Searching films that contain selenium for a target maximum atomic spin moment

This page follows a search among 9 films that contain selenium for a maximum atomic spin moment of 2.46 μB, within 0.10 μB. Each candidate gets its own LDA calculation in GPAW. We take the structures from an earlier relaxation with PBEsol. The table below lists the density of states near the Fermi level of each candidate from earlier calculations.

| candidate | crystal structure | film | DOS within 0.2 eV of the Fermi level (states/eV per atom) |
|---|---|---|---|
| Mo3Se2O4(111) | – | 8 Å, Se at the surface | 0.60 |
| Fe2TeSe(100) | Pmmn | 5.8 Å | 1.13 |
| Ba2TiMnSe6(10-10) | – | 12 Å, Se at the surface | 0.31 |
| MnSe(001) | – | 8 Å, Mn at the surface | 0.56 |
| MnZn2Se3(001) | – | 8 Å, Zn at the surface | 0.38 |
| FeSe(10-10) | NiAs type | 12.9 Å | 1.18 |
| NbVSe4(100) | Cmmm | 8.7 Å | 0.60 |
| Mo2SeO3(100) | – | 9 Å, Se at the surface | 0.74 |
| Ba2TiMnTeSe5(10-10) | – | 12 Å, Te at the surface | 0.38 |

Earlier results for films that contain selenium show that those with a higher density of states near the Fermi level mostly have a smaller maximum atomic spin moment. We use this to guide the choice. First comes NbVSe4(100), with a result of 1.09 μB. The result is too low. Next comes Ba2TiMnSe6(10-10), whose density of states near the Fermi level is lower at 0.31 states/eV per atom, and it yields 2.55 μB. So this crystal is the one we look for, found after two runs.